Biaxial strain in the (0001) plane as a means to set the density of CuPb4Se4S4 (R3m)

Using VASP with PBE, we search for the biaxial strain in the (0001) plane that brings the density of CuPb4Se4S4 (R3m) to 6.171 g/cm³ within 0.010 g/cm³. The accessible settings are restricted to -1.2, 0, +1.2 and +2.4 %.

A first calculation at -1.2 % yields 6.269 g/cm³.
The value is too high. Since stretching a crystal usually lowers its density, the next setting is 0 %, which gives 6.177 g/cm³.
This meets the target of 6.171 g/cm³ within tolerance, ending the search after two runs.